This entry records the search for the pressure at which the maximum zone-centre phonon frequency without LO shift of CdSe (zinc blende) reaches 168 cm⁻¹, within 1 cm⁻¹. Each run is a PBEsol calculation performed in VASP. Calculations are available only at the following settings: 0, 1.5, 3 and 4.5 GPa.

The search begins at 4.5 GPa, where the result is 191 cm⁻¹. At the extreme setting used first, the value was too high. This leaves only the settings on one side to be tried. The run at 3 GPa gives 184 cm⁻¹. From the last two runs, a linear estimate puts the target at about -0.4 GPa. Of the settings available, 0 GPa lies closest, and there the result is 168 cm⁻¹. This value meets the target of 168 cm⁻¹ within the tolerance, which concludes the search.